Searching among crystals of space group C2 for a given density

Among 13 crystals of space group C2, we look for one with a density of 9.78 g/cm³, within 0.20 g/cm³. The density is calculated with PBEsol in Quantum ESPRESSO 7.5 for one candidate after another.

The following table gives the mean atomic mass of all candidates, known before the search begins.

| candidate | mean atomic mass (u) |
|---|---|
| ZrTi2VSi6Ge2 | 45.97 |
| HfTi | 113.18 |
| TiGe2O6 | 32.12 |
| CdHg2S3 | 101.63 |
| TaNbAl6 | 54.47 |
| Cs3RbO4 | 68.52 |
| HfWO5 | 63.19 |
| In3Cu5O4 | 60.52 |
| Si3Ge5Pb2 | 86.18 |
| SiGe3O8 | 31.16 |
| InHgH2O2 | 58.24 |
| TiNbSi3Ge | 49.61 |
| Ge2SnO6 | 40.00 |

We let earlier results for crystals of space group C2 guide the choice. In those, a higher mean atomic mass mostly came with a higher density.

1. Our first candidate, InHgH2O2, has a density of 7.42 g/cm³.
2. Too low, then, and so the next candidate should have a higher mean atomic mass. We take Si3Ge5Pb2 (86.18 u) and find 5.80 g/cm³.
3. The value for Si3Ge5Pb2 lies further from the target, which the rule of thumb did not predict. So the mean atomic mass is not all that matters, and we go on. Since we are below the target, we choose a crystal with a higher mean atomic mass. HfTi, at 113.18 u, gives 9.79 g/cm³.

This is the crystal we were looking for, and the search ends here after three runs.